Which of 11 crystals that contain magnesium has a minimum direct gap of 1.04 eV, to within 0.10 eV? To answer this, candidates are calculated one after another with PBEsol, using GPAW. Earlier calculations provide the formation energy for every candidate, as set out in the following table.

```
candidate           formation energy (eV/atom)
MgGeH6 (R-3)                              0.16
Mg2AlCuSe4 (I-42m)                       -0.89
MgZnCdTe3 (P6_3mc)                       -0.51
MgZn5Se3S3 (Pm)                          -0.81
Sr2MgB2O6 (C2/m)                         -2.87
Mg6ZnO7 (C2/m)                           -2.57
CaMgS2 (P4/mmm)                          -1.79
MgZnHg2Se4 (Pmm2)                        -0.57
Mg3Te2S (I-4m2)                          -0.98
MgCd3Te2Se2 (P3m1)                       -0.58
MgZn7S8 (Pm)                             -0.89
```

The choice among the candidates draws on earlier results for crystals that contain magnesium, in which those with a higher formation energy mostly have a smaller minimum direct gap.

The search started from MgZn5Se3S3, for which the calculated minimum direct gap is 1.52 eV. Because the result is too high, a candidate with a higher formation energy followed, namely MgZnCdTe3 with -0.51 eV/atom. The calculated value is 0.97 eV. The result matches the target of 1.04 eV, so this is the crystal that was looked for.